At which biaxial strain in the (001) plane does the band gap of SnSiO4 (C222_1) come to 5.245 eV, within 0.004 eV? We answer this with mBJ calculations in VASP 6.6.1. The crystal structures were relaxed beforehand with PBEsol. Only the settings -1, 0, +1 and +2 % are available for runs.

Run 1 at +1 % gives 5.271 eV. The value is too high, but a single run cannot tell which way to move. At 0 % we get 5.245 eV. This is close enough to the target, and the search ends after two runs.